# WS2 (single layer): finding the biaxial strain in its plane that gives the wanted minimum direct gap

I looked for the biaxial strain in its plane that gives WS2 (single layer) a minimum direct gap of 1.69 eV, allowing 0.01 eV either way. The calculations use LDA in FLEUR. Before these calculations I relaxed the structures with r2SCAN. The available runs cover -1, -0.5, 0, +0.5 and +1 % and nothing in between.

The run at 0 % comes out at 1.78 eV.

That is too high, and one run does not tell me which way to go, so I try -0.5 % next. It gives 1.85 eV.

By a linear estimate from the last two runs, the target lies near +0.64 %. I run the closest available setting, +0.5 %, and get 1.72 eV.

Since the last step fell short, I continue to +1 % and get 1.65 eV.

I found no setting that works. +0.5 % and +1 % are neighbouring settings, and the target of 1.69 eV lies between their results, but neither result is within the tolerance. The closer one is +0.5 %, at 1.72 eV. A straight line between the two results reaches the target at about +0.71 %.